For BaTe (rock salt), the question was which pressure would bring the volume per atom to 41.344 Å³, within 0.200 Å³. Runs with PBEsol in VASP were made to settle it. Calculations were limited to the settings 0, 1, 2 and 3 GPa.

The first run, at 0 GPa, gave 41.837 Å³.
The result so far was too high. Since pressure lowers the volume per atom, the next run used 2 GPa, which gave 39.588 Å³.
The runs at 0 GPa and 2 GPa fell on either side of the target. A run at 1 GPa, between them, gave 40.631 Å³.
We found that the target of 41.344 Å³ fell between the results for 0 GPa and 1 GPa, which were adjacent settings. Neither was within the tolerance. The best available setting was therefore 0 GPa, with 41.837 Å³, and a straight line between the two results suggested about 0.4 GPa.